## Determination of the pressure yielding a specified minimum direct gap for H11C16N3 (P-1)

A minimum direct gap of 1.454 eV, within 0.020 eV, was sought for H11C16N3 (P-1) by varying the pressure. All runs were performed with rVV10 in VASP. Calculations can be performed only at the following settings: 0, 1, 2, 3 and 4 GPa.

The first run, at 0 GPa, gave 1.762 eV. Since the first run, at the outermost setting, gave too high a value, only one direction was left open. Accordingly, 2 GPa was examined next, and 1.569 eV was obtained. A straight line through the last two runs reaches the target at about 3.2 GPa. The nearest available setting, 3 GPa, gave 1.503 eV. By a linear estimate, the target is reached at about 3.7 GPa. The run at the nearest setting, 4 GPa, yielded 1.441 eV. As this falls within the tolerance, no further settings were examined.

All runs are summarized below in chronological order.

| pressure (GPa) | minimum direct gap (eV) |
|---|---|
| 0 | 1.762 |
| 2 | 1.569 |
| 3 | 1.503 |
| 4 | 1.441 |